**Finding the pressure that gives Pt9Re (P-6m2) a wanted density**

The aim is to find the pressure at which Pt9Re (P-6m2) has a density of 22.7 g/cm³, to within 0.1 g/cm³. Runs are made with LDA in GPAW 26.7.0. The calculations are limited to 0, 3, 6 and 12 GPa, and no other settings are possible.

The first run, at 0 GPa, gives 21.9 g/cm³.
The value so far is too low. Since pressure raises the density, the next setting should lie on the side that corrects this, so the next run uses 3 GPa. It gives 22.1 g/cm³.
A straight line through the last two runs reaches the target at about 12.0 GPa. The nearest available setting is 12 GPa, which gives 22.7 g/cm³.
The result falls within the tolerance. No further runs are needed.